At which biaxial strain in the (0001) plane does the mean nearest-neighbour distance of Ge2Sn (P-6m2) come to 2.517 Å, within 0.002 Å? We find out with PET-MAD-S 1.6+D3(BJ) in UPET 0.3.1. Only a fixed set of settings is available: -1, 0, +1 and +2 %.

The first run, at 0 %, gives 2.528 Å. Physics points the way here: stretching a crystal usually moves its atoms apart. With the value too high, we pick −1 %. The result is 2.518 Å. The result is within the tolerance, so no further run is needed.